At what share of Sn replaced by Si does the lattice parameter c of ZnSnP2 (I-42d) reach 11.306 Å, within 0.040 Å? To be settled by r2SCAN calculations in VASP 6.6.1. Possible settings for the runs: 0, 25, 50, 75 and 100 % only.

Starting at 25 % gives 11.107 Å. The value is too low, but a single run gives no direction. Tried 50 % next and got 10.887 Å.

The last two runs, joined by a straight line, meet the target at roughly 2 %. Using 0 %, the nearest available, gives 11.311 Å. Inside the tolerance, so search finished. Total: three runs.